The task is to find, among 10 crystals that contain germanium, one with a volume per atom of 10.1 Å³ (within 0.7 Å³). Candidates are calculated one by one using r2SCAN in the unnamed code.

The candidates and their known mean atomic mass are as follows.

| candidate | mean atomic mass (u) |
|---|---|
| ZrSiGe4Sn2 (Pm) | 80.9 |
| GeC (rock salt) | 42.3 |
| GeSn2TeSe3 (Cm) | 96.4 |
| Mg2SiGeSe6 (R3) | 62.3 |
| CaGaGeH (P3m1) | 45.9 |
| Si4Ge5Sn2C (P3m1) | 60.4 |
| Ni3PdIr4Si5Ge3 (Pm) | 88.1 |
| GeN2 (Pa-3) | 33.5 |
| Zr2GeO6 (Immm) | 39.0 |
| SiGe8Sn (Cm) | 72.8 |

For crystals that contain germanium, the mean atomic mass and the volume per atom have mostly risen together in earlier results. So we pick candidates with that in mind. First up is GeSn2TeSe3, with a volume per atom of 27.3 Å³. Since the result is too high, we turn to GeC, which has a lower mean atomic mass (42.3 u). It gives 10.2 Å³. This crystal meets the target, and we stop.